Which of 11 crystals that contain tantalum has a formation energy of -2.485 eV/atom, within 0.100 eV/atom? Candidates are calculated one by one with PBE in CP2K 2026.2.

For each candidate, mean nearest-neighbour distance is already known from earlier calculations:

```
candidate   structure  mean nearest-neighbour distance (Å)
LuTaO4           C2/c                                1.954
HfTaO4           R-3m                                2.169
LaTaPb2O6        Pmm2                                2.095
TaW2Mo           P4mm                                2.761
TaP4           P4/mmm                                2.317
HfTa2Nb4N7       C2/m                                2.179
TiTaGe2          Pmm2                                2.744
Lu2TaNbO8        Immm                                2.018
TaNbAg2O6          C2                                2.004
TaVN2            Pmm2                                2.148
Mg7Ta           Fm-3m                                3.130
```

Guide for the selection: in earlier results for crystals that contain tantalum, mean nearest-neighbour distances and formation energies mostly rise together. Run 1, TaP4: -0.244 eV/atom. Result too high. Next candidate LuTaO4, mean nearest-neighbour distance 1.954 Å, smaller than before. Result -3.275 eV/atom. Straight-line estimate for mean nearest-neighbour distance: 2.049 Å. Of the remaining crystals, Lu2TaNbO8 (2.018 Å) comes closest. Result -3.099 eV/atom. This lies below the target. A crystal with a larger mean nearest-neighbour distance is tried next: HfTa2Nb4N7, at 2.179 Å. The result is -1.204 eV/atom. A straight line through the last two results puts the target at a mean nearest-neighbour distance of about 2.070 Å. Closest remaining: LaTaPb2O6 (2.095 Å), giving -2.226 eV/atom. Search closed without a match. From the results so far and the selection rule, the wanted crystal should have a mean nearest-neighbour distance between 2.018 Å and 2.095 Å, but none of the untried candidates falls in that range. Closest result: -2.226 eV/atom for LaTaPb2O6.